# Screening films that contain lithium for a target electron affinity

To find a crystal among 8 films that contain lithium whose electron affinity equals 1.27 eV within 0.10 eV, we calculated the electron affinity candidate by candidate using PBE+D3(BJ) in GPAW 26.7.0. The structures entering the calculations were taken from an earlier relaxation with PBEsol. For each candidate, the band gap obtained in earlier calculations is given in the table below.

```json
[
  {"candidate": "LiSbS2(001)", "crystal structure": "C2/c", "film": "5.5 Å", "band gap (eV)": 0.7},
  {"candidate": "LiInTe2(11-20)", "crystal structure": "P3m1", "film": "4.5 Å", "band gap (eV)": 2.1},
  {"candidate": "LiSbTe2(11-20)", "crystal structure": "R-3m", "film": "8.5 Å", "band gap (eV)": 0.7},
  {"candidate": "LiF(001)", "crystal structure": "rock salt", "film": "16.0 Å", "band gap (eV)": 6.8},
  {"candidate": "Na4Li2S3(111)", "crystal structure": "–", "film": "11 Å, Li at the surface", "band gap (eV)": 2.8},
  {"candidate": "Li2HCl(10-10)", "crystal structure": "R-3m", "film": "6.7 Å", "band gap (eV)": 3.2},
  {"candidate": "LiGaS2(10-10)", "crystal structure": "P-3m1", "film": "18.3 Å", "band gap (eV)": 1.4},
  {"candidate": "Li3AlGa2O6(010)", "crystal structure": "C2/m", "film": "4.3 Å", "band gap (eV)": 2.1}
]
```

For films that contain lithium, a larger band gap has mostly been found alongside a smaller electron affinity in earlier results, which informed the order in which candidates were examined. The first candidate, LiSbTe2(11-20), gives an electron affinity of 3.81 eV. The value exceeds the target, and we therefore selected Li2HCl(10-10), whose band gap of 3.2 eV is larger. Its calculation gives 1.32 eV. This crystal is therefore the one sought, and the search ended after two runs.